## Reaching a target mean nearest-neighbour distance in CdHgTeSe (R3m) by adjusting the strain along [0001] under uniaxial stress

We seek the strain along [0001] under uniaxial stress at which CdHgTeSe (R3m) has a mean nearest-neighbour distance of 2.659 Å, to within 0.001 Å. The answer comes from LDA calculations run in CP2K. Runs can be carried out at -1, -0.5, 0, +0.5 and +1 %, and at no other setting.

Starting at 0 %, the calculation returns 2.664 Å.

So far the value is too high. The relevant fact is that stretching a crystal usually moves its atoms apart. Accordingly, -0.5 % is tried next. Its result is 2.662 Å.

Drawing a straight line through the two latest points places the target near -1.25 %. The run is made at -1 %, the nearest available setting, and gives 2.659 Å.

This meets the target of 2.659 Å within the tolerance. Three runs were needed in total.